# Target mean nearest-neighbour distance of NiSi2 (fluorite): determination of the share of Ni replaced by Pt

Target: a mean nearest-neighbour distance of 2.34 Å for NiSi2 (fluorite), within 0.01 Å, set by share of Ni replaced by Pt. Runs use PBEsol in VASP. The accessible settings are limited to 0, 25, 50, 75 and 100 %.

First run: 25 %, with 2.36 Å. Too high, with no direction known from one run. A second run at 50 % gives 2.38 Å. Wrong direction. The next run, on the other side at 0 %, gives 2.34 Å. The result is within the tolerance, so the search stops here, after three runs.